A target band gap among crystals of space group Cm

Which of 13 crystals of space group Cm has a band gap of 4.11 eV, within 0.20 eV? The band gap is calculated for one candidate at a time with HSEsol in the unnamed plane-wave code. All structures had first been relaxed with PBE. The properties were then calculated with another method. Below, the candidates are listed together with their mean atomic mass, which is known beforehand.

```
candidate    mean atomic mass (u)
Ga3InO6                      42.0
AlGaIn3P3N2                  56.2
Y2TaSbO8                     50.7
LuGa3O6                      48.0
InAlN2                       42.5
AlGa3O6                      33.2
Y2HfNbO7                     51.0
AlGaO3                       28.9
AlGa2In3N6                   49.6
ScGa3O6                      35.0
Ti4SN4O                      29.6
Sc2AlGa3N6                   34.2
GaIn3P4                      67.3
```

Earlier results for crystals of space group Cm show that those with a higher mean atomic mass mostly have a smaller band gap. This rule guides the choice of the next candidate.

Candidate 1 is Y2HfNbO7, with a calculated band gap of 0.00 eV.

This is too low, so the next candidate should have a lower mean atomic mass. We take AlGaO3, whose mean atomic mass is 28.9 u. It gives 4.73 eV.

Linear estimate: a mean atomic mass of about 31.8 u. Nearest candidate left: AlGa3O6, with 33.2 u. Result: 4.22 eV.

This matches the target of 4.11 eV within the tolerance, so this crystal is the one we are looking for.